This entry identifies which of 14 films that contain lead has an electron affinity of 3.60 eV, within 0.06 eV. It calculates the electron affinity for one candidate at a time with r2SCAN in GPAW 26.7.0. Each candidate already has a calculated band gap from earlier work, listed here:

```
candidate          crystal structure    film  band gap (eV)
GePb3C2(11-20)                  P3m1   5.9 Å          0.476
PbHBrO(100)                     Pnma   7.3 Å          3.308
CdPbSeS(10-10)                P6_3mc   7.1 Å          1.952
SnPbTeS(100)                    Pmmn   4.4 Å          1.015
PbClF(11-20)                P6_3/mmc   4.3 Å          4.486
SnPb2Te2Se(11-20)              P-3m1   4.4 Å          1.294
CdPbSe2(10-10)                P6_3mc  11.0 Å          1.677
PbF2(010)                       Pnma   3.9 Å          5.244
Pb6Te5Se(10-10)                P-3m1  11.7 Å          0.711
Sn2Pb3S5(010)                   C2/m  11.7 Å          1.494
Pb3Se2S(001)                    Immm  19.2 Å          0.478
Pb2TeS(11-20)                   R-3m   8.7 Å          1.410
CdPbTeS(11-20)                   R3m   8.4 Å          1.493
ZnPbS2(11-20)                    R3m   5.8 Å          2.039
```

The search relies on a trend from earlier results for films that contain lead: where the band gap is larger, the electron affinity is mostly smaller. A calculation for Pb6Te5Se(10-10), the first candidate, gives an electron affinity of 4.07 eV. The result exceeds the target. The search moves to a larger band gap and takes CdPbSeS(10-10) (1.952 eV), which gives 3.57 eV. With this match, the search concludes after two runs.